This search looks for the biaxial strain in the (100) plane at which the volume per atom of SiS2 (Ibam) comes to 22.128 Å³, to within 0.070 Å³. LDA calculations, run in CP2K 2026.2. Runs are possible only at -2.4, -1.2, 0, +1.2 and +2.4 %.

The starting run, at -2.4 %, yields 21.837 Å³. Current result: too low. Because stretching a crystal usually gives it more volume, -1.2 % is the setting to try next. The run gives 22.173 Å³. This is within tolerance of the target, so the search ends.